**Candidate films with (10-10) faces that contain silicon for a prescribed work function**

Among 9 films with (10-10) faces that contain silicon, the aim is to find one with a work function of 4.37 eV, within 0.02 eV. The work function is calculated with PBEsol in VASP, one candidate at a time. Previous calculations have determined the mean nearest-neighbour distance of all candidates. The table gives these results.

```
candidate            crystal structure                     film  mean nearest-neighbour distance (Å)
PdPtSi(10-10)                    P-62m                    5.6 Å                               2.3929
TiSi(10-10)                  NiAs type                    8.9 Å                               2.4959
Pd6Si2Ge(10-10)                  P-62m                   17.0 Å                               2.4273
Fe5Si2Ge3(10-10)                     –   7 Å, Si at the surface                               2.3648
AlIr2Si2(10-10)                  P-3m1                    3.6 Å                               2.3424
CoNi2Si6(10-10)                  P-3m1                    6.6 Å                               2.2752
NiRuSi(10-10)                    P-62m                   11.5 Å                               2.3751
ScHfSi(10-10)                 P6_3/mmc                   16.1 Å                               2.7476
Cd3Au3Si2Sn4(10-10)                  –  12 Å, Si at the surface                               2.7173
```

In films with (10-10) faces that contain silicon, the work function and the mean nearest-neighbour distance have mostly varied in opposite directions in earlier results. The search relies on this tendency when choosing candidates.

First, AlIr2Si2(10-10) is examined. Its work function is 4.97 eV. The value exceeds the target, so the search moves to a larger mean nearest-neighbour distance. The next candidate, TiSi(10-10), has 2.4959 Å. It yields 4.37 eV. This crystal is therefore the one sought, and the search ends.